We search 8 crystals that contain lithium for one with a formation energy of -0.3346 eV/atom, within 0.0600 eV/atom, computing candidates one by one with vdW-DF-C09 in SIESTA. Earlier calculations give the volume per atom of each candidate, listed below.

```
candidate   structure  volume per atom (Å³)
Sr3Li4PbN4      I-42m                  17.8
LiLa        CsCl type                  27.7
Li3In2           R-3m                  18.8
LiH2N            Pccn                   7.3
Li2TaSbO6          R3                  10.6
Li2SiTe3         Imm2                  29.5
LiH2N            Fddd                   7.7
LiInO2       P6_3/mmc                  13.9
```

The choice is guided by earlier results for crystals that contain lithium: where the volume per atom is larger, the formation energy is mostly higher as well.

1. For LiLa, the first candidate, the result is 0.1878 eV/atom.
2. The value lies above the target. Next is Sr3Li4PbN4, whose volume per atom of 17.8 Å³ is smaller, and it gives -0.6524 eV/atom.
3. Below target, so we choose a larger volume per atom. Li3In2 (18.8 Å³) gives -0.3174 eV/atom.

This crystal is the one sought, so the search ends after three runs.